Calculations with LDA in CP2K are used to find the biaxial strain in the (0001) plane at which VMoTe2Se2 (P3m1) has a volume per atom of 21.887 Å³, within 0.020 Å³. The workflow accepts 0, +0.5, +1 and +1.5 % as settings and no others.

Starting at 0 %, the run returns 21.749 Å³.

It is known that stretching a crystal usually gives it more volume. As the value so far is too low, +0.5 % is the appropriate next setting. It yields 21.886 Å³.

With this result inside the tolerance, the workflow finishes after two runs.